**The minimum optical phonon frequency of CaF2 (fluorite) as a function of biaxial strain in the (001) plane: work so far**

Using PBE in Quantum ESPRESSO, we search for the biaxial strain in the (001) plane that brings the minimum optical phonon frequency of CaF2 (fluorite) to 221 cm⁻¹, accepting any result within 2 cm⁻¹. The calculations can be done at -1, 0, +1 and +2 % and at no other settings.

Our first calculation was done at 0 %. It gives 230 cm⁻¹. Too high, and with one run we do not know in which direction to change the setting. The second run, at +1 %, gives 220 cm⁻¹. This result is inside the tolerance, so the search is complete. Interpolated between the calculated points, the value 221 cm⁻¹ is reached at roughly +0.90 %.